A crystal with a chosen work function among films with (010) faces

Using LDA in SIESTA 5.4.2, the work function was calculated for one candidate at a time, to find which of 9 films with (010) faces reaches 4.7 eV, within 0.1 eV.

Below, each candidate is listed with its mean nearest-neighbour distance as found in earlier calculations.

| candidate | crystal structure | film | mean nearest-neighbour distance (Å) |
|---|---|---|---|
| FeNiPd(010) | Imm2 | 3.5 Å | 2.38 |
| PdSi(010) | Pnma | 3.5 Å | 2.32 |
| TiAl2(010) | Cmmm | 12.1 Å | 2.68 |
| Au2GeSn3(010) | – | 8 Å, Au at the surface | 2.70 |
| ZnNiS4(010) | P2_1/c | 11.4 Å | 2.18 |
| V2Cr3Mo5(010) | – | 11 Å, V at the surface | 2.54 |
| TaNbMo2(010) | – | 9 Å, Nb at the surface | 2.70 |
| ZrHf3O8(010) | Cmmm | 3.5 Å | 2.02 |
| Al2GeSn3(010) | – | 8 Å, Al at the surface | 2.74 |

For films with (010) faces, previous calculations suggest a simple rule: where the mean nearest-neighbour distance is larger, the work function is mostly smaller. The next candidate is picked accordingly.

1. Starting with Au2GeSn3(010), the calculated work function is 4.5 eV.
2. That is too low, so a crystal with a smaller mean nearest-neighbour distance comes next: V2Cr3Mo5(010), with a mean nearest-neighbour distance of 2.54 Å. It gives 4.5 eV.
3. The value falls short, which points to a crystal with a smaller mean nearest-neighbour distance. Next is FeNiPd(010) (2.38 Å), giving 4.7 eV.

The search is finished: this is the crystal that was sought, found after three runs.